# Solution: picking one of the crystals of space group Cm with a set minimum direct gap

Sought is a crystal among 11 crystals of space group Cm whose minimum direct gap lies within 0.1 eV of 2.5 eV. Calculations use PBEsol+D3 in GPAW, one candidate after another. All structures come from an earlier relaxation with r2SCAN, a different method.

The mean atomic mass of each candidate is already known:

\begin{tabular}{lr}
\hline
candidate & mean atomic mass (u) \\
\hline
AlGa3P4 & 45 \\
AlGa2P3 & 43 \\
GaAlN2 & 31 \\
AlGaIn4P6 & 62 \\
In4AsP3 & 78 \\
BeCd4Te3Se2 & 100 \\
Al6PN5 & 22 \\
AlGa2Sb3 & 89 \\
Ga3AlN4 & 37 \\
GaBAs2 & 58 \\
AlGa2As3 & 65 \\
\hline
\end{tabular}

Since earlier results for crystals of space group Cm mostly pair a higher mean atomic mass with a smaller minimum direct gap, this trend directs the search.

The search begins with GaAlN2, which gives 3.0 eV. Too high. Next is AlGa3P4, chosen for its higher mean atomic mass of 45 u, and it gives 1.4 eV. From the last two results, a linear estimate points to a mean atomic mass of about 35 u. Of the remaining crystals, Ga3AlN4, at 37 u, is nearest. It gives 2.5 eV. Match found. The search is complete after three runs.